12 crystals that contain silver are candidates. Goal: elastic constant C44 25.6 GPa within 1.0 GPa. The elastic constant C44 of each is computed in turn with r2SCAN in the unnamed plane-wave code.

Previously calculated formation energies of the candidates are as follows.

\begin{tabular}{lr}
\hline
candidate & formation energy (eV/atom) \\
\hline
Ba2AgSbO6 (I4/m) & -1.90 \\
LiTaNbAgO6 (R3) & -2.49 \\
InAg2Au (P-3m1) & 0.01 \\
Mg2GaAgSe4 (I-42m) & -1.00 \\
CuAgRu (P3m1) & 0.35 \\
Ti3Co4Ag (R-3m) & -0.14 \\
TiGa2Ag (I-4m2) & -0.15 \\
ScAgS2 (P3m1) & -1.45 \\
ZrAg (P4/nmm) & -0.13 \\
TiAgPt2 (P-6m2) & -0.45 \\
AgPdSn2 (P-3m1) & -0.21 \\
AlCuAgIr (P3m1) & -0.14 \\
\hline
\end{tabular}

The choice relies on earlier results for crystals that contain silver: where the formation energy is higher, the elastic constant C44 is mostly higher. First candidate: Ti3Co4Ag. Its elastic constant C44 is 45.5 GPa. Too high. Next is ScAgS2, with the lower formation energy of -1.45 eV/atom, giving 10.4 GPa. Linear estimate: target at formation energy ≈ -0.88 eV/atom. The closest remaining candidate, Mg2GaAgSe4 at -1.00 eV/atom, gives 24.6 GPa. This is the crystal that was sought. The search ends.